In search of the right biaxial strain in the (11-20) plane: the volume per atom of TiSiC2 (P6_3mc)

At which biaxial strain in the (11-20) plane does the volume per atom of TiSiC2 (P6_3mc) reach 11.69 Å³, within 0.03 Å³? Calculations with PBE in VASP 6.6.1 are used to answer this question. Within this study, a crystal can be computed at -1.6, -0.8, 0, +0.8 and +1.6 % only.

The first run, at 0 %, gives 11.83 Å³. It is well established that stretching a crystal usually gives it more volume. As the current result was too high, the setting -1.6 % was the sensible next choice, and it returned 11.58 Å³. A straight line through the last two runs reaches the target at about -0.90 %. The nearest available setting is -0.8 %, which gives 11.71 Å³. With this result inside the tolerance, the search is complete after three runs.